The question is at which share of Se replaced by Te the lattice parameter b of HfSeS (single layer) comes to 6.371 Å, within 0.005 Å. It was answered by calculations with MACE-MPA-0+D3(BJ) using MACE. Runs are restricted to the settings 0, 25, 50, 75 and 100 %.

At 0 %, the first calculation yielded 6.362 Å. With the first run placed at the end of the range and its value found to be too low, the settings on one side were excluded. The calculation at 50 % followed and gave 6.408 Å. Since the target falls between the values obtained at 0 % and 50 %, the next run was placed at 25 %, giving 6.385 Å. The search was concluded without success. Neighbouring settings 0 % and 25 % give results on either side of 6.371 Å, but outside the tolerance. A linear estimate puts the target at roughly 10 %, while the best available result is 6.362 Å, for 0 %.